**The volume per atom of ZrTi2 (P-6m2) as a function of share of Ti replaced by Nb**

Calculations with PBEsol in Quantum ESPRESSO were used to determine the share of Ti replaced by Nb for which ZrTi2 (P-6m2) reaches a volume per atom of 18.55 Å³, within 0.03 Å³. The available runs are restricted to 0, 25, 50, 75 and 100 %, and intermediate settings were not computed.

A first calculation at 100 % yields 18.95 Å³. With the first run at an extreme setting giving too high a value, there was only one way to go, and 75 % was run next, giving 18.75 Å³. From a straight line through the two latest points, the target should lie at about 50 %. The closest setting, 50 %, gives 18.61 Å³. The change was in the right direction but too small, and the next run, at 25 %, goes further. It gives 18.46 Å³. The neighbouring settings 25 % and 50 % bracket the target of 18.55 Å³, but both results fall outside the tolerance, and the search stops without a match. The nearest result is 18.61 Å³ at 50 %. Joining the two results by a straight line gives about 40 % for the target.